Which of 8 crystals that contain iron has a formation energy of -1.79 eV/atom, within 0.07 eV/atom? To answer this, the formation energy was calculated for one candidate at a time with PBE in Quantum ESPRESSO.

For reference, the table below lists the mean nearest-neighbour distance of all candidates, taken from earlier calculations.

| candidate | structure | mean nearest-neighbour distance (Å) |
|---|---|---|
| FePd | R-3m | 2.684 |
| AlFe2Co3 | P-3m1 | 2.455 |
| FeCo7 | Fmmm | 2.476 |
| FeRuSi4 | P4/mmm | 2.338 |
| CaMgFeH6 | F-43m | 1.759 |
| CaFeSO | Cmcm | 2.204 |
| AlFeF5 | Immm | 1.841 |
| FeMo3 | Fm-3m | 2.681 |

Since, for crystals that contain iron, a larger mean nearest-neighbour distance has mostly been found together with a higher formation energy, this trend served as a guide for the choice. For FeRuSi4, the first candidate, the result is -0.27 eV/atom. As the value is above the target, AlFeF5 is chosen next for its smaller mean nearest-neighbour distance of 1.841 Å, and it gives -2.82 eV/atom. Since the value is below the target, the next choice is CaFeSO, whose mean nearest-neighbour distance is larger at 2.204 Å. The result is -1.47 eV/atom. No crystal meeting the criterion was found. Taken together, the computed results and the search rule place the required mean nearest-neighbour distance between 1.841 Å and 2.204 Å, and none of the candidates not yet computed lies in this window. The nearest value obtained was -1.47 eV/atom, for CaFeSO.